We sought the strain along [001] under uniaxial stress at which NbCrN2 (Pmm2) had a mean nearest-neighbour distance of 2.091 Å, within 0.001 Å, and answered the question with PBEsol in GPAW 26.7.0. No settings other than -1.2, 0, +1.2 and +2.4 % could be used for the runs.

The value obtained in the first run, at 0 %, was 2.098 Å. The value obtained so far was too high. Since stretching a crystal usually moves its atoms apart, the next run used −1.2 %, which gave 2.092 Å. This lay within the tolerance of the target, and the search ended there after two runs.